## Screening crystals of four elements for a chosen volume per atom

The search covers 12 crystals of four elements, looking for a volume per atom of 10.693 Å³ within 0.700 Å³, and each candidate is calculated individually with LDA in SIESTA. The mean atomic mass is already known for every candidate and is listed below.

```
candidate	mean atomic mass (u)
Sr2ZrHfO6 (P4/mcc)	54
MgZnSi2O6 (R3)	24
CdPbSeS (P3m1)	108
Sr2ZrNbO6 (P4/mmm)	46
ZrHfTe2S2 (Pm)	98
Bi3SbTe3S3 (R3m)	123
Ga2In2TeSe3 (Cm)	92
Al3In2AsP4 (R3m)	51
LiBeAgS2 (I-4m2)	38
Ba2HfTiO6 (Fm-3m)	60
Mg4HfSiO8 (F-43m)	31
Ti2Ta3WN6 (P3)	76
```

For crystals of four elements, earlier results show that the volume per atom is mostly larger where the mean atomic mass is higher, so the search follows that trend.

MgZnSi2O6 was calculated first and gives a volume per atom of 8.709 Å³. The result is too low, so a crystal whose mean atomic mass is higher comes next. That is Mg4HfSiO8 (31 u), which gives 10.240 Å³. Since this meets the target value 10.693 Å³, the search is finished.